Screening of films with (100) faces that contain phosphorus for a prescribed density of states near the Fermi level

Among 8 films with (100) faces that contain phosphorus, one with a density of states near the Fermi level of 0.65 states/eV per atom within 0.01 states/eV per atom is searched for. Each candidate is calculated in turn with PBE using CP2K.

Values of mean nearest-neighbour distance already calculated for the candidates are collected in the following table.

| candidate | crystal structure | film | mean nearest-neighbour distance (Å) |
|---|---|---|---|
| W3P2C(100) | – | 9 Å, C at the surface | 2.3037 |
| LiNi2AgP2(100) | – | 8 Å, Ag at the surface | 2.3169 |
| WP(100) | – | 9 Å, P at the surface | 2.4481 |
| TaNbAsP(100) | Imm2 | 11.8 Å | 2.5148 |
| ScCu2PS2(100) | I4/mmm | 7.3 Å | 2.3446 |
| LiGaNi2P2(100) | – | 8 Å, Ga at the surface | 2.3643 |
| LiNiP(100) | – | 8 Å, Li at the surface | 2.3192 |
| Ni2Sb3P(100) | – | 10 Å, P at the surface | 2.4034 |

Among films with (100) faces that contain phosphorus, a larger mean nearest-neighbour distance has mostly been found together with a lower density of states near the Fermi level in earlier calculations, and the search is guided accordingly.

A density of states near the Fermi level of 0.75 states/eV per atom is obtained for ScCu2PS2(100), the first candidate.

This is too high, so a crystal with a larger mean nearest-neighbour distance is taken next: Ni2Sb3P(100), with 2.4034 Å. It gives 0.37 states/eV per atom.

From a straight line through the two latest results, a mean nearest-neighbour distance of about 2.3601 Å is expected. Of the remaining crystals, LiGaNi2P2(100) (2.3643 Å) is nearest, giving 0.61 states/eV per atom.

The search was ended without a match. From the results obtained and the rule applied in the search, the wanted crystal is expected to have a mean nearest-neighbour distance between 2.3446 Å and 2.3643 Å, but none of the untried candidates falls in this range. The closest value was found for LiGaNi2P2(100), at 0.61 states/eV per atom.